The question was which of 11 crystals of space group P2_1 that contain nitrogen reaches a minimum direct gap of 2.1 eV within 0.1 eV, and we answered it by calculating one candidate at a time with PBE in VASP.

Earlier calculations give the mean nearest-neighbour distance of each candidate, listed below.

| candidate | mean nearest-neighbour distance (Å) |
|---|---|
| Al2GaAsN2 | 2.02 |
| Al2GaPN2 | 2.00 |
| ZrSiN2O | 1.76 |
| YScAlN3 | 2.00 |
| YAlBN3 | 1.75 |
| YAlGaN3 | 1.97 |
| YAlInN3 | 2.01 |
| HfSiN2O | 1.75 |
| MgZnSi2N4 | 1.83 |
| Al2GaSbN2 | 2.07 |
| Zn2SiGeN4 | 1.86 |

Among crystals of space group P2_1 that contain nitrogen, a larger mean nearest-neighbour distance has mostly gone with a smaller minimum direct gap in earlier results, and this guides which candidate to try.

We started with Al2GaPN2, which gives 2.6 eV. This is too high, so we turned to a crystal with a larger mean nearest-neighbour distance: Al2GaSbN2, whose mean nearest-neighbour distance is 2.07 Å, gives 1.1 eV. A linear estimate from the last two results points to a mean nearest-neighbour distance of about 2.02 Å. Among those left, Al2GaAsN2 (2.02 Å) is closest, with a result of 2.0 eV. This lies within the tolerance around the target of 2.1 eV, so this crystal is the one sought, found after three runs.